Which of 8 crystals that contain tellurium has a formation energy of -0.23 eV/atom, within 0.03 eV/atom? This is found by calculations with r2SCAN+D3(BJ) in GPAW 26.7.0, one candidate at a time.

Known values of mean atomic mass are given for all candidates in the following table.

```
candidate     structure  mean atomic mass (u)
Sb2TeS2          I4_1md                    87
HfPt2TeS5            Cm                    95
HfSnTeS3             Pm                    87
TiTeSe2              Pm                    83
Bi2Sb4Te3Se6       C2/m                   117
Re4Te5Se3            Pm                   135
PtTeSe            P-3m1                   134
TaPt2Te3Se3        P3m1                   132
```

For crystals that contain tellurium, earlier results indicate that mean atomic mass and formation energy mostly rise together. The candidates are chosen with this in mind.

The first choice is TiTeSe2, with a result of -0.83 eV/atom.

This is too low. So a crystal with a higher mean atomic mass is taken next: Bi2Sb4Te3Se6, with 117 u. It gives -0.24 eV/atom.

With this crystal, the search is complete after two runs.